**Picking out one of the crystals that contain titanium with a given shear modulus**

We have 17 crystals that contain titanium and want the one whose shear modulus is 93.23 GPa, within 5.00 GPa. Each candidate gets its own PET-OMAD-S calculation in UPET 0.3.1, one after another.

From earlier calculations we already know the mean nearest-neighbour distance of each candidate, which is listed here:

```
candidate     structure  mean nearest-neighbour distance (Å)
Ti2Ta3Si2C3         R3m                                2.254
ScTi6W            P-6m2                                2.849
TiTaMo2         Heusler                                2.740
Ti6AlInC2          Pmma                                2.250
ZrTiCN           P4/mmm                                2.212
Ti7TaSi8           Pmmm                                2.597
TiNb2C3            Immm                                2.186
Ti3Al6CuPt2        Imm2                                2.671
TiMo2N           P4/nmm                                2.194
ZrHf2Ti2N5         Imm2                                2.166
Hf2Ti2C3N          R-3m                                2.206
Ti4Al3Mo             Cm                                2.699
HfTi2TaN4          P3m1                                2.148
Ti4NbW2MoSi8       Amm2                                2.579
TiCoSi             Pnma                                2.368
TiSn3Te3SeS4         Cm                                2.598
HfTi3CN            Amm2                                2.107
```

Earlier results for crystals that contain titanium show that a larger mean nearest-neighbour distance mostly goes with a lower shear modulus, and we use that to pick the next candidate.

Our first pick is Ti4Al3Mo. It comes out at 57.71 GPa. We're below the target, so we pick Ti4NbW2MoSi8, whose mean nearest-neighbour distance of 2.579 Å is smaller. That gives 70.60 GPa. Following a straight line through the last two results lands at a mean nearest-neighbour distance near 2.368 Å. TiCoSi, at 2.368 Å, is the nearest remaining match, and it gives 94.08 GPa. That matches the target of 93.23 GPa, so this is the crystal the search was after.